Calculations with PET-OMat-S in UPET 0.3.1 are used to find a biaxial strain in the (10-10) plane for Al2GaIn3N6 (P3m1). At that setting, the density should equal 5.632 g/cm³ within 0.005 g/cm³. The choice of setting is limited. A run can be made at 0, +0.5, +1 and +1.5 % only.

The first run, at 0 %, gives 5.670 g/cm³. So far the result is too high. It is known that stretching a crystal usually lowers its density. The search therefore moves to +1 %. The value there is 5.598 g/cm³. A straight line through the two latest results suggests about +0.53 %. Since +0.5 % is the nearest setting, we run there. It gives 5.634 g/cm³. The result is close enough to 5.632 g/cm³. The search is complete after three runs.

The runs described so far are gathered in the table below, in their original order.

| strain (%) | density (g/cm³) |
|---|---|
| 0 | 5.670 |
| 1 | 5.598 |
| 0.5 | 5.634 |